**Sr2HfTiO6 (P4/mmm): pressure for a specified lattice parameter c**

For Sr2HfTiO6 (P4/mmm), the pressure giving a lattice parameter c of 7.893 Å, within 0.008 Å, is located through PET-OMAD-S calculations in UPET 0.3.1. Runs are possible only at 0, 3, 6 and 9 GPa.

A first calculation at 0 GPa yields 7.953 Å. The value is too high. Since pressure usually shortens the lattice parameters, the next run uses 6 GPa, which gives 7.867 Å. A straight-line estimate gives about 4.2 GPa. The nearest setting, 3 GPa, yields 7.908 Å. Look at 3 GPa and 6 GPa. No other setting lies between them. The target of 7.893 Å falls between their results. But both results miss the tolerance. So the search ends with 3 GPa as the closest, at 7.908 Å. Drawing a straight line between the two results gives about 4.1 GPa.